At which strain along [11-20] under uniaxial stress does the density of WSeS (P-3m1) reach 8.720 g/cm³, within 0.009 g/cm³? I answer this with PBE+D3(BJ) calculations in VASP 6.6.1. I can run calculations only at the following settings: -1.5, -0.75, 0, +0.75 and +1.5 %.

Run one, at -0.75 %: 8.812 g/cm³.

Result so far: too high. It is known that stretching a crystal usually lowers its density, which points to 0 %. That run gives 8.768 g/cm³.

Drawing a straight line through the last two results puts the target near +0.82 %. At +0.75 %, the nearest setting, I obtain 8.723 g/cm³.

This result lies within the tolerance of the target, and I stop after three runs.